**Search for a target basal-plane product of resistivity and mean free path in a set of crystals that contain rhodium**

Among 10 crystals that contain rhodium, a crystal with a basal-plane product of resistivity and mean free path of 5.08 ×10⁻¹⁶ Ω m², within 0.50 ×10⁻¹⁶ Ω m², is sought. The candidates are calculated individually with PBE in Quantum ESPRESSO. Values of the volume per atom, known from earlier calculations, are listed for all candidates below.

```
candidate         volume per atom (Å³)
Al2NiRh (P4/mmm)                  12.9
Al3Co2Rh (P-3m1)                  12.3
RhRu (P4/nmm)                     13.9
AlRh (CsCl type)                  13.5
CoRh (P4/mmm)                     12.6
FePdRh2 (P4mm)                    14.0
FeNi2Rh (P3m1)                    12.2
PdRh (P4/mmm)                     14.7
Al3RhRu2 (P-3m1)                  13.5
PtRh (P4/mmm)                     14.8
```

Among crystals that contain rhodium, a larger volume per atom has in earlier results mostly gone together with a smaller basal-plane product of resistivity and mean free path. The search makes use of this tendency. PdRh is calculated first. Its basal-plane product of resistivity and mean free path is 4.32 ×10⁻¹⁶ Ω m². The value lies below the target. Moving to a smaller volume per atom, the next choice is FePdRh2 (volume per atom: 14.0 Å³), with the result 5.18 ×10⁻¹⁶ Ω m². Since the value is sufficiently close to the target of 5.08 ×10⁻¹⁶ Ω m², this is the crystal that was being looked for. The search required two runs.